Searching crystals of three elements for a target minimum direct gap

In this example we search 8 crystals of three elements for a minimum direct gap of 3.273 eV, allowing 0.100 eV, and we calculate the minimum direct gap of one candidate at a time with r2SCAN+rVV10 in VASP 6.6.1. The geometries entering these calculations come from a prior relaxation with PBEsol.

For each candidate the mean atomic mass is already known, as the following table shows.

```json
[
  {"candidate": "MgCdSe2 (R-3m)", "mean atomic mass (u)": 74},
  {"candidate": "Cd4GeS6 (Cc)", "mean atomic mass (u)": 65},
  {"candidate": "Hf3Si3N8 (R3)", "mean atomic mass (u)": 52},
  {"candidate": "AlGa5Sb6 (P3m1)", "mean atomic mass (u)": 92},
  {"candidate": "CaZn2P2 (P-3m1)", "mean atomic mass (u)": 47},
  {"candidate": "Si3GeO8 (P-4)", "mean atomic mass (u)": 24},
  {"candidate": "Ti2SN2 (Cmc2_1)", "mean atomic mass (u)": 31},
  {"candidate": "LaAlO3 (Imma)", "mean atomic mass (u)": 43}
]
```

For crystals of three elements, earlier results suggest that the mean atomic mass and the minimum direct gap tend to move in opposite directions: a higher mean atomic mass mostly comes with a smaller minimum direct gap. This helps us choose among the candidates.

Our first choice is LaAlO3, for which we obtain 4.364 eV. Since the result is too high, Hf3Si3N8 comes next. Its mean atomic mass of 52 u is higher. The calculation gives 3.210 eV. This crystal thus meets the target of 3.273 eV within the tolerance, and the search is complete after two runs.